Goal: find which of 15 crystals of two elements has a density of 3.9 g/cm³, within 0.5 g/cm³. We calculate the density one candidate at a time with r2SCAN-L in VASP.

The candidates with their known mean atomic mass:

| candidate | mean atomic mass (u) |
|---|---|
| MoP (NiAs type) | 63.46 |
| GaSe (I4/mmm) | 74.35 |
| MgS (R3m) | 28.18 |
| AlP (rock salt) | 28.98 |
| In2Au (P4/mmm) | 142.20 |
| BSb (wurtzite) | 66.28 |
| HfFe2 (cubic Laves) | 96.73 |
| GeO2 (P4_12_12) | 34.88 |
| CuPt3 (Cmmm) | 162.20 |
| Ga4C3 (R-3m) | 44.99 |
| Cd2Pt (antifluorite) | 139.97 |
| AuPd (CsCl type) | 151.69 |
| Cr2B (I4/mcm) | 38.27 |
| TiSi2 (Cmcm) | 34.68 |
| GaSe (P6_3/mmc) | 74.35 |

Earlier work on crystals of two elements suggests a rule of thumb: where the mean atomic mass is higher, the density is mostly higher too. We follow it here.

1. Starting with AuPd: 15.1 g/cm³.
2. The last result is above the target, so the search moves to a lower mean atomic mass. GeO2, with 34.88 u, gives 4.0 g/cm³.

GeO2 does it, with 4.0 g/cm³. That is two runs in total.